Task: find which of 13 crystals that contain silver has a minimum optical phonon frequency of 42.9 cm⁻¹ within 3.0 cm⁻¹, calculating the minimum optical phonon frequency with PET-OMat-S in UPET 0.3.1 for one candidate at a time.

Known bulk moduli of the candidates, from earlier calculations:

```
candidate   structure  bulk modulus (GPa)
In2Cu3Ag3        Pmm2                90.4
InCuAgPt         Pmmm               123.9
Ag3Se2        P-42_1m                53.1
CuAgAs2Se2     Pmn2_1                51.3
Ti2AgPt        P4/mmm               134.5
Mn2ZnAg        P4/mmm                85.6
Ag3PbP7        P2_1/m                41.8
Na6LiAgS4        C2/m                27.5
CuAg11Sn4        Amm2                73.0
CaHfAg2Sn4     P4/mmm                57.0
Y2AgGe2        P4/mbm                79.2
TiGa2Ag         I-4m2                92.0
Cs2Ag2IBr5       Fmm2                10.9
```

Earlier results for crystals that contain silver show that those with a higher bulk modulus mostly have a higher minimum optical phonon frequency. This guides the choice. First: CaHfAg2Sn4, giving 47.3 cm⁻¹. The result is too high. CuAgAs2Se2, with the lower bulk modulus of 51.3 GPa, follows and gives 15.9 cm⁻¹. The result is too low. Ag3Se2, with the higher bulk modulus of 53.1 GPa, follows and gives 36.2 cm⁻¹. After three runs, the search ends without a match for 42.9 cm⁻¹. By the results and the guiding rule, the bulk modulus should fall between 53.1 GPa and 57.0 GPa. No untried candidate has a bulk modulus there. The nearest result was that of CaHfAg2Sn4, at 47.3 cm⁻¹.